The aim here is to find the share of Zr replaced by Hf at which ZrSiS (P4/nmm) has a maximum zone-centre vibration frequency of 417.69 cm⁻¹, give or take 1.00 cm⁻¹, using calculations with PBEsol in VASP. Only certain settings are open to the calculations here, namely 0, 25, 50, 75 and 100 %.

The first run, at 75 %, gives 432.31 cm⁻¹. The result lies above the target. To learn which way to move, we need a second point, so the next run is at 25 %. It comes out at 421.18 cm⁻¹. A straight line through the last two runs reaches the target at about 9 %. The nearest available setting is 0 %, which gives 415.78 cm⁻¹. No available setting hits the target. The neighbouring settings 0 % and 25 % bracket 417.69 cm⁻¹, yet both miss it by more than the tolerance allows. The nearest result comes from 0 %, with 415.78 cm⁻¹. Interpolating linearly between them puts the target at roughly 9 %.

The full sequence of calculations, as described above, is set out in the table below.

| share replaced (%) | max. vibration at Γ (cm⁻¹) |
|---|---|
| 75 | 432.31 |
| 25 | 421.18 |
| 0 | 415.78 |